The task is to find the strain along [0001] under uniaxial stress that brings the band gap of Mo2Te3Se (P3m1) to 1.58 eV. A deviation of up to 0.01 eV is accepted. We use PBE0 in PySCF 2.15.1. A separate relaxation with rev-vdW-DF2 gave the crystal structures used here. The available settings are -1.6, -0.8, 0 and +0.8 %. No others can be used.

A first run at -0.8 % gives 1.64 eV. The result exceeds the target. We need a second point to find the direction. At +0.8 % we get 1.75 eV. The last two runs suggest, on a straight line, about -1.67 %. So the next run is at -1.6 %, the nearest setting. It gives 1.58 eV. This matches the target within the tolerance, so the search ends after three runs.